Among 13 crystals of space group P6_3/mmc, we look for a band gap of 1.89 eV. A deviation of up to 0.30 eV is accepted. Candidates are calculated one by one with HSE06, using VASP 6.6.1. The atomic positions and cells were first relaxed with PBEsol.

Known in advance: the mean atomic mass of each candidate. Here it is:

| candidate | mean atomic mass (u) |
|---|---|
| SiO2 | 20.0 |
| CuInS2 | 60.6 |
| BaAuP | 121.8 |
| Ba3LiN | 86.6 |
| NaAuSe | 99.6 |
| CO2 | 14.7 |
| SrClF | 47.4 |
| LiO | 11.5 |
| KZnAs | 59.8 |
| NaAuTe | 115.9 |
| Li3Bi | 57.4 |
| NaAuS | 84.0 |
| GaCuS2 | 49.3 |

Earlier results for crystals of space group P6_3/mmc show that a higher mean atomic mass mostly goes with a smaller band gap. This guides the choice.

We calculate CO2 first. It gives 5.88 eV. This is too high. So the next crystal should have a higher mean atomic mass. We take CuInS2, with mean atomic mass 60.6 u. It gives 2.08 eV. This crystal meets the target of 1.89 eV. The search ends after two runs.